## Share of In replaced by Ga and the lattice parameter c of In (I4/mmm)

The target was a lattice parameter c of 5.099 Å, within 0.030 Å, for In (I4/mmm), to be reached by choosing the share of In replaced by Ga. The calculations were done with r2SCAN in the unnamed plane-wave code. The calculations could be set up only at the following settings: 0, 37.5, 50, 87.5 and 100 %.

At 50 %, the first result was 4.814 Å. Since the result was too low and a single run did not show the direction, 100 % was tried next. The value there was 4.456 Å. The straight line through the two latest points met the target at about 10 %. At 0 %, the nearest available setting, the result was 5.082 Å. Since this lay within the tolerance, the search was complete.